Which pressure gives WPb3O6 (Fm-3m) the wanted band gap

I want the pressure at which WPb3O6 (Fm-3m) has a band gap of 0.52 eV, to within 0.02 eV. To find it, I run r2SCAN calculations in VASP 6.6.1. The settings available to me are 0, 1.5, 3 and 6 GPa, and nothing in between.

My first calculation is at 6 GPa, and the result is 0.23 eV. I began with the setting at the end of the range. The value there is too low, so the remaining candidates all lie on one side, and I continue with 3 GPa, which gives 0.39 eV. A linear estimate from the last two runs puts the target at about 0.6 GPa. I use the nearest setting, 0 GPa, and obtain 0.55 eV. The target lies between the results at 0 GPa and 3 GPa, so I try 1.5 GPa, which lies between them. It gives 0.47 eV. The results for 0 GPa and 1.5 GPa lie on either side of the target of 0.52 eV, and there is no setting between them. Neither is within the tolerance. The closer one is 0 GPa, with 0.55 eV. By linear interpolation the target corresponds to about 0.6 GPa.

I collect all of these runs in the following table, in the order in which I made them.

| pressure (GPa) | band gap (eV) |
|---|---|
| 6 | 0.23 |
| 3 | 0.39 |
| 0 | 0.55 |
| 1.5 | 0.47 |